**Tuning the lattice parameter c of Cu5Ir (R-3m) through the pressure**

To find the pressure for which the lattice parameter c of Cu5Ir (R-3m) equals 14.590 Å within 0.010 Å, we run a series of MACE-MPA-0 calculations in MACE. Runs are only possible at the following settings: 0, 1.5, 3 and 6 GPa.

The first run, at 1.5 GPa, gives 14.647 Å. So far the value is too high. Since pressure usually shortens the lattice parameters, the next run moves to the side that this points to, with 3 GPa, and gives 14.591 Å. That does it. The run at 3 GPa gives 14.591 Å, which meets the target after two runs.